# Density of CaPd2Ge2 (I4/mmm) as a function of biaxial strain in the (001) plane

The biaxial strain in the (001) plane at which CaPd2Ge2 (I4/mmm) attains a density of 7.16 g/cm³, within 0.02 g/cm³, is sought through calculations with PBEsol in VASP. The runs are restricted to -1.5, 0, +1.5 and +3 %.

Initially, at 0 %, the value is 7.19 g/cm³. With the current value too high, the search moves to +3 %, because stretching a crystal usually lowers its density. This setting gives 7.03 g/cm³. The runs at 0 % and +3 % enclose the target, and +1.5 %, lying between them, gives 7.11 g/cm³. Neither 0 % nor +1.5 %, adjacent among the available settings, gives a result within the tolerance of the target value, although the target of 7.16 g/cm³ lies between them. The best available is 0 %, at 7.19 g/cm³. The straight line joining the two results meets the target at about +0.6 %.